The aim is to find the biaxial strain in the (001) plane at which the minimum direct gap of Si13Ge3 (Cm) reaches 0.861 eV within 0.005 eV. Each run uses PBE in GPAW. Only the settings -1.6, -0.8, 0, +0.8 and +1.6 % are available for calculation.

The first run, at -0.8 %, gives 0.926 eV. The value is too high. The direction is not yet known, so a further run is made at -1.6 %. It yields 0.936 eV. This step went the wrong way. At 0 %, on the opposite side, the result is 0.863 eV. This result matches the target of 0.861 eV within the tolerance. The search ends here, after three runs.